Mean nearest-neighbour distance among crystals that contain copper

Target: mean nearest-neighbour distance of 2.0063 Å, tolerance 0.0300 Å, among 9 crystals that contain copper. Mean nearest-neighbour distance is computed per candidate, using SevenNet-l3i5 in SevenNet.

Mean atomic mass is already known for all candidates:

| candidate | structure | mean atomic mass (u) |
|---|---|---|
| Cd5Cu2 | P6_3/mmc | 98.4 |
| BaCu2O2 | I4_1/amd | 59.3 |
| AlCu6Ge | Pmm2 | 60.1 |
| Al2CuAuO4 | P-6m2 | 47.3 |
| InCuSe2 | Pmn2_1 | 84.1 |
| Ni2CuAgSn4 | P2/m | 95.5 |
| In4Cu | I4/mmm | 104.6 |
| AlNiCuIr | R3m | 85.4 |
| Cu3AuO2 | R-3m | 69.9 |

The choice follows a trend seen before in crystals that contain copper. A higher mean atomic mass there mostly means a larger mean nearest-neighbour distance.

Run 1, Al2CuAuO4: 1.9379 Å. The result is below target, so BaCu2O2, with a higher mean atomic mass of 59.3 u, is next. It gives 2.0108 Å. That matches the target of 2.0063 Å, so this crystal is the answer. Search closed after two runs.